**Finding the strain along [11-20] under uniaxial stress that gives TiMoSeS (P3m1) a chosen density**

We want to know at which strain along [11-20] under uniaxial stress the density of TiMoSeS (P3m1) comes to 7.053 g/cm³, allowing a deviation of 0.005 g/cm³. Calculations with PET-OMAD-S in UPET 0.3.1 give the answer. Calculations are available at -1.5, -0.75, 0, +0.75 and +1.5 % and at no other settings.

The search begins with a run at −1.5 %, which gives 7.105 g/cm³. At this point the value is too high. It is known that stretching a crystal usually lowers its density, so the search moves to −0.75 %. The result there is 7.079 g/cm³. If we draw a straight line through the last two results, it meets the target at roughly 0.00 %. We use the closest setting, 0 %, and obtain 7.053 g/cm³. That is close enough to 7.053 g/cm³, and no further runs are needed.